At which biaxial strain in the (10-10) plane does the maximum zone-centre phonon frequency without LO shift of Ta2CS (R-3m) come to 752.43 cm⁻¹, within 3.00 cm⁻¹? This is answered with calculations in the unnamed plane-wave code, using PBEsol. The only settings that can be computed are -3.6, -2.4, -1.2 and 0 %.

The first run is at -1.2 %. It gives 733.46 cm⁻¹. The first value lies below the target. One run cannot tell which way to move. A second run at 0 % gives 713.36 cm⁻¹. A straight line through the two latest runs suggests about -2.3 %. The run is made at -2.4 %, the closest available setting. It gives 751.77 cm⁻¹. The result falls inside the tolerance. The search is complete.